## Selection from crystals of space group P4/mmm by net spin moment per atom

One candidate at a time, the net spin moment per atom of 10 crystals of space group P4/mmm is calculated with rVV10 in the unnamed code until one comes to 0.22 μB, within 0.02 μB.

Previously calculated volume per atom for each candidate:

| candidate | volume per atom (Å³) |
|---|---|
| Sr2TiRuO6 | 12.38 |
| Al2CoAg | 14.26 |
| MnCl2 | 28.22 |
| Ca2TiRuO6 | 11.90 |
| TiRuPb2O6 | 12.68 |
| MnIr | 13.44 |
| ZnFe2Pd | 13.72 |
| CsLiCuF4 | 16.03 |
| Ba2TiRuO6 | 13.16 |
| CsLiCoF4 | 16.27 |

The choice follows a trend seen in earlier results for crystals of space group P4/mmm: where the volume per atom is larger, the net spin moment per atom is mostly larger.

The first candidate is MnCl2, with a calculated net spin moment per atom of 1.57 μB. Too high. The next choice is Al2CoAg, whose volume per atom is smaller at 14.26 Å³. It yields 0.13 μB. A straight line through the last two results puts the target at a volume per atom of about 15.13 Å³. Of the remaining candidates, CsLiCuF4 comes nearest, with 16.03 Å³. It gives 0.14 μB. The result falls short of the target. Next is a crystal with a larger volume per atom, CsLiCoF4 (16.27 Å³), which gives 0.43 μB. The search stops here with no match. For the volume per atom, the results so far and the search rule give a range of 16.03 Å³ to 16.27 Å³, which contains no untried candidate. In total, four runs were made, and the closest was CsLiCuF4 with 0.14 μB.